## Screening crystals of space group Pmm2 that contain phosphorus by effective hole mass

The question is which of 10 crystals of space group Pmm2 that contain phosphorus has an effective hole mass of 0.19 mₑ, to within 0.01 mₑ. We answer it with r2SCAN calculations in the unnamed plane-wave code, one candidate at a time.

The table below lists the minimum direct gap of each candidate from earlier calculations.

| candidate | minimum direct gap (eV) |
|---|---|
| AlGa3Sb3P | 0.53 |
| Al3BAsP3 | 1.09 |
| Al6Sb5P | 1.02 |
| AlGaAsP | 1.81 |
| Al5InP6 | 1.72 |
| Ta2NbPO10 | 1.16 |
| Al2Ga4AsP5 | 1.88 |
| Ga6Sb5P | 0.30 |
| AlTlAsP | 0.47 |
| AlGaSbP | 0.73 |

In earlier results for crystals of space group Pmm2 that contain phosphorus, the effective hole mass is mostly larger where the minimum direct gap is larger. This guides which candidate we examine next.

The first candidate, Ta2NbPO10, gives 2.67 mₑ. This is too high, so we turn to a crystal with a smaller minimum direct gap: Ga6Sb5P, with 0.30 eV, gives 0.07 mₑ. The straight line through the last two results meets the target at a minimum direct gap of about 0.34 eV, so AlTlAsP, with 0.47 eV, comes next. It gives 0.10 mₑ. The last two results place the target at a minimum direct gap of about 0.98 eV on a straight line. Nearest among the remaining crystals is Al6Sb5P (1.02 eV), which gave 0.28 mₑ. A linear estimate from the last two points suggests a minimum direct gap near 0.74 eV. The closest remaining candidate is AlGaSbP, at 0.73 eV, giving 0.19 mₑ. This crystal therefore matches the target of 0.19 mₑ, and the search stops after five runs.